The candidates are 13 crystals that contain germanium, and the target is a band gap of 2.9 eV, within 0.2 eV. Calculations with PBE in GPAW 26.7.0 treat them one at a time. Structural relaxation preceded these calculations and used PBEsol. The mean atomic mass of each candidate is already known and listed below.

| candidate | mean atomic mass (u) |
|---|---|
| CdGeAs2 (I-42d) | 84 |
| MgCdGeSnO6 (R3) | 42 |
| SiGeSn2O8 (Pmmm) | 39 |
| GaGeN2 (P6_3/mmc) | 43 |
| Si5GeN8 (Pm) | 23 |
| HfSi4GeN8 (Pm) | 34 |
| Ge3CO8 (C2) | 30 |
| Ru4Si3Ge (R3) | 70 |
| SiGeO4 (Pmmm) | 27 |
| HfSi3Ge2C2 (Cm) | 54 |
| Co3SiGe (P-6m2) | 56 |
| Ti3GeO8 (C2/m) | 29 |
| Li4MgZnSiGeO8 (Pm) | 22 |

Among crystals that contain germanium, a higher mean atomic mass mostly goes with a smaller band gap, according to earlier results. The search uses this trend to pick the next candidate.

The search opens with CdGeAs2, at 0.0 eV. The next candidate, HfSi3Ge2C2, has a lower mean atomic mass of 54 u, chosen because the last result was too low. Its result is 0.0 eV. This is too low, so a crystal with a lower mean atomic mass is next: Si5GeN8, with 23 u. It gives 4.1 eV. A value that is too high calls for a higher mean atomic mass, so SiGeSn2O8, whose mean atomic mass is 39 u, is calculated next, giving 1.1 eV. Following a straight line through the two latest results, the target lies at a mean atomic mass near 29 u, so Ti3GeO8 (29 u), the nearest remaining candidate, is tried and gives 1.3 eV. The value is too low, which points to a lower mean atomic mass. The next candidate, SiGeO4 at 27 u, gives 3.0 eV. This is the crystal sought, and the search ends.